Locating the pressure at which Sn6SeS5 (Amm2) attains a given volume per atom

The aim of this series is to determine at which pressure the volume per atom of Sn6SeS5 (Amm2) reaches 23.12 Å³, within 0.05 Å³. Calculations with PBEsol in GPAW 26.7.0 are used to answer this. Runs are possible at 0, 0.5, 1 and 2 GPa and at no other settings.

The initial run was made at 0 GPa and produced 23.36 Å³. It is established that pressure lowers the volume per atom. Given that the value so far is too high, the next setting to examine is 0.5 GPa, and its result is 23.09 Å³. The result is within the tolerance, so no further runs are required.